At what biaxial strain in the (100) plane does ZnCu2GeSe4 (I-42m) reach a density of 5.497 g/cm³, to within 0.007 g/cm³? Calculations with r2SCAN in the unnamed plane-wave code answer this. We can run calculations at -1, 0, +1 and +2 % and at no other settings.

At 0 %, the first value obtained is 5.541 g/cm³.

So far the result is too high, and we know that stretching a crystal usually lowers its density. That points to +1 % as the next setting. It gives 5.497 g/cm³. That is close enough to the target of 5.497 g/cm³, and the search stops after two runs.